Which of these 11 films with (10-10) faces that contain nitrogen has a minimum direct gap of 0.32 eV, within 0.06 eV? To find out, I calculate the minimum direct gap for one candidate at a time with PBEsol in the unnamed plane-wave code.

We already have the mean nearest-neighbour distance of each candidate from earlier calculations. I have listed them here:

\begin{tabular}{lrrr}
\hline
candidate & crystal structure & film & mean nearest-neighbour distance (Å) \\
\hline
ScGaN2(10-10) & R-3m & 5.4 Å & 1.926 \\
Al4As3N(10-10) & – & 14 Å, N at the surface & 2.252 \\
GaIn5N6(10-10) & P31m & 5.2 Å & 2.034 \\
CdCN2(10-10) & R-3m & 6.1 Å & 1.451 \\
AcN(10-10) & wurtzite & 7.3 Å & 2.366 \\
AlGa4N5(10-10) & – & 14 Å, Al at the surface & 1.889 \\
Al5GaN6(10-10) & – & 9 Å, Al at the surface & 1.848 \\
AlGa3In2N6(10-10) & P31m & 14.8 Å & 1.936 \\
Mg3N2(10-10) & P6\_3/mmc & 9.0 Å & 2.048 \\
Ga4BN5(10-10) & – & 14 Å, B at the surface & 1.811 \\
Al3GaIn2N6(10-10) & – & 9 Å, In at the surface & 1.931 \\
\hline
\end{tabular}

What helps here is that, for films with (10-10) faces that contain nitrogen, earlier results show a larger mean nearest-neighbour distance mostly going with a smaller minimum direct gap. I picked candidates on that basis.

I started with Al3GaIn2N6(10-10), which gave 1.20 eV. The value is too high, so the next choice was Mg3N2(10-10), whose mean nearest-neighbour distance is larger at 2.048 Å. It came out at 0.32 eV. That matches the target of 0.32 eV within the tolerance, so this is the crystal I was looking for. It took two runs to find it.